## Choosing the biaxial strain in the (0001) plane that gives MgZnO2 (R-3m) a wanted minimum direct gap

The question is at which biaxial strain in the (0001) plane the minimum direct gap of MgZnO2 (R-3m) reaches 2.912 eV, within 0.010 eV. Calculations with PBE in SIESTA answer it. Calculations are available only at -2, -1, 0, +1 and +2 %.

The first setting tried is 0 %. The calculation gives 2.792 eV. The value so far is too low. The direction of change is not yet known. A run at +1 % is made to find it. It gives 2.727 eV. The last two runs define a straight line. That line meets the target at about −1.8 %. The next run is at the nearest available setting, −2 %, and gives 2.919 eV. The result lies within the tolerance. The search took three runs in total.

Here is the complete list of runs described above. They appear in the order in which they were carried out.

| strain (%) | minimum direct gap (eV) |
|---|---|
| 0 | 2.792 |
| 1 | 2.727 |
| −2 | 2.919 |